Screening crystals of four elements for a target effective electron mass

Among 10 crystals of four elements, a crystal with an effective electron mass of 0.17 mₑ, within 0.01 mₑ, was sought. Candidates were calculated one after another using SOGGA in VASP.

Earlier calculations had already given band gap for every candidate. These values are listed below.

| candidate | structure | band gap (eV) |
|---|---|---|
| Mg2AlCuSe4 | I-42m | 1.38 |
| NaGa2AgSe4 | I-4 | 0.97 |
| Zn3BeSeS3 | R3m | 2.35 |
| In4SeC2S | I-4 | 0.51 |
| Mg2GaAgSe4 | I-42m | 1.35 |
| NaGa2AgTe4 | I-4 | 0.75 |
| CaCu2GeSe4 | I-42m | 0.65 |
| Zn3HgSeS3 | R3m | 1.02 |
| Mg2Zn3TeSe4 | R3m | 0.49 |
| ZnHg2PbTe4 | R3m | 0.30 |

In earlier results for crystals of four elements, a larger effective electron mass was mostly found where the band gap was larger. This trend guided the search.

Starting with Zn3BeSeS3, the result was 0.25 mₑ. Since the last result exceeded the target, Mg2GaAgSe4 was tried next, as its band gap of 1.35 eV was smaller. It gave 0.13 mₑ. Being too low, the value called for a crystal with a larger band gap. Mg2AlCuSe4, at 1.38 eV, was chosen and gave 0.15 mₑ. Outcome of the search: no match. Following the results and the rule used to choose candidates, the band gap of the wanted crystal was expected to lie between 1.38 eV and 2.35 eV. No untried candidate was in that window. The closest value, 0.15 mₑ, came from Mg2AlCuSe4.